**Search among films that contain nitrogen for a crystal with a set band gap**

It is to be found which of 13 films that contain nitrogen reaches a band gap of 1.39 eV to within 0.10 eV. For this, PBE calculations in VASP are run on one candidate at a time. The mean nearest-neighbour distance of each candidate, as known from earlier calculations, is listed in the following table.

\begin{tabular}{lrrr}
\hline
candidate & crystal structure & film & mean nearest-neighbour distance (Å) \\
\hline
Ti2CN(11-20) & R-3m & 6.1 Å & 2.009 \\
LaNiBN(100) & P4/nmm & 3.8 Å & 1.835 \\
Zr2HfN3(110) & I4/mmm & 4.6 Å & 2.215 \\
Sc2Al3N5(11-20) & – & 8 Å, Sc at the surface & 1.927 \\
ZrNbCN(110) & P4/mmm & 4.6 Å & 2.177 \\
HfMoN2(11-20) & P-6m2 & 7.5 Å & 2.107 \\
LiSi2N3(110) & Cmc2\_1 & 9.2 Å & 1.748 \\
BN(110) & zinc blende & 12.8 Å & 1.538 \\
Ga2InN3(100) & Cmc2\_1 & 15.0 Å & 1.972 \\
Sc5InN6(010) & C2/m & 14.5 Å & 2.168 \\
Hf2CrN3(10-10) & P-3m1 & 8.2 Å & 2.053 \\
ZnSiN2(11-20) & P3m1 & 6.1 Å & 1.763 \\
B2PN(11-20) & P3m1 & 8.7 Å & 1.633 \\
\hline
\end{tabular}

Among films that contain nitrogen, a larger mean nearest-neighbour distance has mostly been found together with a smaller band gap in earlier results. The choice of the next candidate is guided by this.

A first calculation was made for Zr2HfN3(110), giving 0.00 eV. The value is too low. The search moves to a smaller mean nearest-neighbour distance. For Ga2InN3(100), with 1.972 Å, the result is 1.06 eV. A straight line through the last two results puts the target at a mean nearest-neighbour distance of about 1.896 Å. Of the remaining candidates, Sc2Al3N5(11-20) comes nearest (1.927 Å), and it gave 1.92 eV. The search has been concluded without a match. On the basis of the results obtained so far and the rule used to guide the search, the wanted crystal is expected to have a mean nearest-neighbour distance between 1.927 Å and 1.972 Å, but none of the untried candidates falls in that range. The closest result, 1.06 eV, was obtained for Ga2InN3(100).